## A step-by-step search among crystals of three elements for a target Debye temperature

Here is our question. Which of 14 crystals of three elements has a Debye temperature of 386.17 K, within 10.00 K? We calculate the Debye temperature for one candidate at a time, using PET-OMat-S in UPET.

Before we start, let us look at what is known. Earlier calculations provide the volume per atom of each candidate. The table lists them.

```json
[
  {"candidate": "TiSn3S8", "structure": "R-3m", "volume per atom (Å³)": 23.41},
  {"candidate": "Y2CoAg", "structure": "P4/mmm", "volume per atom (Å³)": 21.45},
  {"candidate": "Al2MoO6", "structure": "P-31m", "volume per atom (Å³)": 9.55},
  {"candidate": "LuInCo2", "structure": "Pmma", "volume per atom (Å³)": 17.25},
  {"candidate": "HfTaSi2", "structure": "Pmmm", "volume per atom (Å³)": 16.67},
  {"candidate": "Rb3SbSe4", "structure": "I-42m", "volume per atom (Å³)": 48.74},
  {"candidate": "Na6MnO4", "structure": "P6_3mc", "volume per atom (Å³)": 14.18},
  {"candidate": "Co3Ni2Ru3", "structure": "Pmm2", "volume per atom (Å³)": 11.77},
  {"candidate": "MgMnS2", "structure": "P-4m2", "volume per atom (Å³)": 22.51},
  {"candidate": "ZnHg3Se4", "structure": "P-43m", "volume per atom (Å³)": 28.88},
  {"candidate": "TaAl3Ni2", "structure": "P4/mmm", "volume per atom (Å³)": 13.57},
  {"candidate": "Ru3OsSb8", "structure": "C2/m", "volume per atom (Å³)": 21.89},
  {"candidate": "CrCd2O4", "structure": "I4/mmm", "volume per atom (Å³)": 12.09},
  {"candidate": "Al6GaSb7", "structure": "I-4m2", "volume per atom (Å³)": 30.20}
]
```

Here is a useful pattern from earlier results. Among crystals of three elements, the Debye temperature is mostly lower when the volume per atom is larger. This guides the search.

First we calculate Co3Ni2Ru3. The result is 492.70 K. The value lies above the target. The next candidate should have a larger volume per atom. LuInCo2 has 17.25 Å³, and it gives 274.23 K. A straight line through the last two results puts the target at a volume per atom of about 14.44 Å³. Of the remaining candidates, Na6MnO4 comes nearest (14.18 Å³), and it gives 376.72 K. That is a match. The crystal meets the target of 386.17 K, and the search ends after three runs.